Question: at which pressure does the density of Si4Ge4SnC (R3m) reach 4.35 g/cm³, within 0.01 g/cm³? Calculations with PBEsol in CP2K answer it. Only the following settings are available: 0, 1, 2 and 4 GPa.

A first calculation at 0 GPa yields 4.24 g/cm³.

Because pressure raises the density and the current value is too low, the next setting to try is 2 GPa. This yields 4.35 g/cm³.

The target was 4.35 g/cm³. This result is within the tolerance, so the search ends.